**Selecting, from crystals that contain arsenic, a crystal of given minimum direct gap**

The question considered here is which of 10 crystals that contain arsenic reaches a minimum direct gap of 0.876 eV to within 0.050 eV. Calculations in the unnamed plane-wave code with rVV10 address it, candidate by candidate. Values of the volume per atom, obtained in earlier calculations, are available for all candidates and are given below.

```
candidate           volume per atom (Å³)
B6AsN5 (R32)                        10.9
AlBAs2 (Amm2)                       23.0
BAs (zinc blende)                   14.1
PbAs2Te2O2 (R-3m)                   22.1
GaAsP2Te6 (R3)                      31.2
AlB5As6 (P-62m)                     20.5
As4Te4SeS (P2/m)                    27.4
As2H2C9S2Cl2 (P-1)                  15.9
PbAs2Te2S2 (R-3m)                   27.0
ScPbAsBr2 (P-6m2)                   37.9
```

Among crystals that contain arsenic, a larger volume per atom has generally been found to accompany a smaller minimum direct gap in earlier results. The selection of candidates is guided accordingly. The calculation for As4Te4SeS, taken first, gives 0.356 eV. To raise the result, a candidate with a smaller volume per atom is selected, namely AlBAs2 (23.0 Å³). It yields 0.746 eV. Drawing a straight line through the two most recent results, the target corresponds to a volume per atom of roughly 21.5 Å³. Among the candidates left, PbAs2Te2O2, with 22.1 Å³, lies closest, and its calculation gives 0.536 eV. This departs from the rule of thumb: the result for PbAs2Te2O2 lies further from the target, so factors other than the volume per atom must also play a part. Since the result falls short of the target, the next candidate is chosen with a smaller volume per atom. This is AlB5As6, with a volume per atom of 20.5 Å³, and its calculation yields 0.628 eV. Since the result falls short of the target, the next candidate is chosen with a smaller volume per atom. This is As2H2C9S2Cl2, with a volume per atom of 15.9 Å³, and its calculation yields 0.860 eV. With this result, the crystal sought has been found, the target of 0.876 eV having been met after five runs.